### Choosing the strain along [1-100] under uniaxial stress for a desired mean nearest-neighbour distance in Li2NbBiO6 (R3)

This section determines the strain along [1-100] under uniaxial stress for which Li2NbBiO6 (R3) attains a mean nearest-neighbour distance of 2.038 Å, to within 0.001 Å, using SevenNet-0 calculations in SevenNet. Only the settings -2.4, -1.6, -0.8 and 0 % are available for the runs.

The first calculation, at 0 %, gives 2.043 Å.

So far the value is too high. Since stretching a crystal usually moves its atoms apart, the next setting should lie on the side that corrects this, and -0.8 % was chosen. It gave 2.038 Å.

This is within the tolerance, and the search ends here after two runs.